### Films that contain oxygen: selection by ionisation energy

Among 11 films that contain oxygen, a crystal with an ionisation energy of 1.77 eV ± 0.10 eV is sought. Candidates are calculated one by one with PBEsol in CP2K. The crystal structures were relaxed beforehand with PBE. Values of the band gap from earlier calculations are given for each candidate in the table below.

```
candidate,crystal structure,film,band gap (eV)
ZrHfO4(100),P2_1,10.2 Å,3.5
HfO2(001),Pbca,10.2 Å,3.7
TiO2(001),C2/m,12.7 Å,2.5
YAlO3(11-20),R-3c,8.0 Å,3.8
Rb2O(10-11),R-3m,7.3 Å,0.4
Ba2HfO4(001),I4/mmm,13.5 Å,2.9
MgSn2O3(010),P2_1/m,4.0 Å,2.4
AgIO4(110),I-42m,11.1 Å,0.5
AlAgO2(11-20),R-3m,5.8 Å,1.4
SiGeO4(010),Cc,4.4 Å,4.0
Mg5ZnO6(100),C2/m,12.8 Å,3.0
```

The selection uses a trend seen in earlier results for films that contain oxygen: a larger band gap mostly comes with a higher ionisation energy.

The first candidate is YAlO3(11-20). Its ionisation energy comes out as 6.47 eV. Since the result exceeds the target, the search turns to AgIO4(110), whose band gap is smaller, at 0.5 eV. Its result is 6.85 eV. The result for AgIO4(110) moved away from the target, against the rule of thumb. The band gap is therefore not all that counts. The search continues. Since the result exceeds the target, the search turns to Rb2O(10-11), whose band gap is smaller, at 0.4 eV. Its result is 1.81 eV. This meets the target within the tolerance, and the search among the crystals ends here.